## Search for a target surface energy among films with (10-10) faces

Among 13 films with (10-10) faces, one with a surface energy of 0.710 J/m², to within 0.090 J/m², is sought. Each candidate is calculated in turn with PBEsol in VASP 6.6.1. For each candidate, the mean nearest-neighbour distance is known from earlier calculations:

| candidate | crystal structure | film | mean nearest-neighbour distance (Å) |
|---|---|---|---|
| Cu5Pt(10-10) | P-3m1 | 9.1 Å | 2.4772 |
| BaTaS3(10-10) | P6_3/mmc | 11.8 Å | 2.6140 |
| ZrTiN2(10-10) | R-3m | 5.4 Å | 1.9857 |
| Sn3Te2Se(10-10) | P-3m1 | 7.6 Å | 2.8776 |
| In3Ag2(10-10) | P-3m1 | 8.1 Å | 2.7846 |
| Ag(10-10) | hcp | 4.9 Å | 2.8185 |
| SrCaMg4(10-10) | P6_3mc | 5.5 Å | 3.2152 |
| NiPt(10-10) | R-3m | 5.4 Å | 2.4978 |
| CoPd(10-10) | R-3m | 6.1 Å | 2.4467 |
| GaN(10-10) | wurtzite | 11.0 Å | 1.8901 |
| NiPdSi(10-10) | P-62m | 21.1 Å | 2.3409 |
| CuAuSn2(10-10) | P-3m1 | 14.7 Å | 2.6379 |
| FeCo(10-10) | R-3m | 4.3 Å | 2.3412 |

Among films with (10-10) faces, a larger mean nearest-neighbour distance has mostly gone with a lower surface energy in earlier results. The search uses this to pick the next candidate.

1. A first calculation for NiPt(10-10) yields 2.298 J/m².
2. Too high, so the search moves to a larger mean nearest-neighbour distance. SrCaMg4(10-10), with 3.2152 Å, gives 0.631 J/m².

This crystal meets the target of 0.710 J/m², so the search stops here.